Calculations with PET-OMAD-S, performed in UPET 0.3.1, were used to establish at which pressure the volume per atom of HfAl (Cmcm) came to 17.1 Å³ within a tolerance of 0.1 Å³. Runs were possible only at the following settings: 0, 5, 10, 15 and 20 GPa.

Starting at 0 GPa, the calculation gave a value of 18.5 Å³. The current value was too high, and because pressure lowers the volume per atom, the search turned to the side this implied. At 10 GPa the result was 17.1 Å³. This met the target of 17.1 Å³ within the tolerance, and no further runs were made.